Search over strain along [0001] under uniaxial stress for a chosen volume per atom in TaN (WC type)

At which strain along [0001] under uniaxial stress does the volume per atom of TaN (WC type) come to 11.10 Å³, within 0.01 Å³? Calculations with PBE in the unnamed code are used to answer this. Calculations are available only at the following settings: 0, +1.2, +2.4 and +3.6 %.

A first calculation at 0 % gives 10.92 Å³.

Because stretching a crystal usually gives it more volume, a value that is too low points the search towards +2.4 %, where the result is 11.10 Å³. That is close enough to 11.10 Å³, and no further runs are made. In total two runs were needed.